### Screening crystals that contain carbon for a target minimum direct gap

This brief searches 13 crystals that contain carbon for a minimum direct gap of 1.05 eV within 0.20 eV. Candidates are calculated one by one with SCAN in VASP 6.6.1. The crystal structures had been relaxed beforehand with PBE. The mean atomic mass of each candidate is already known and is listed below.

```
candidate	mean atomic mass (u)
CsAuC2N2 (R-3)	63.65
MgCO3 (R-3c)	16.86
Si7SnC8 (Pm)	25.71
SnC2O6 (C222)	26.53
MgC2 (I4/mmm)	16.11
Zr2HfSi3C6 (P31m)	43.10
MgCO3 (Pnma)	16.86
CaCO3 (Pnma)	20.02
Si4GeC5 (P3m1)	24.50
Si4SnC5 (R3m)	29.11
HfSiC2 (P6_3mc)	57.65
HfC (P6_3mc)	95.25
SiCO4 (P2_1)	17.35
```

Among crystals that contain carbon, a higher mean atomic mass has mostly gone with a smaller minimum direct gap in earlier results. The choice follows this.

Candidate one is Si4SnC5: 2.38 eV.

The last result is too high, so a crystal with a higher mean atomic mass comes next: Zr2HfSi3C6, at 43.10 u. It gives 1.18 eV.

That matches the target of 1.05 eV within the tolerance, so this is the crystal looked for, found after two runs.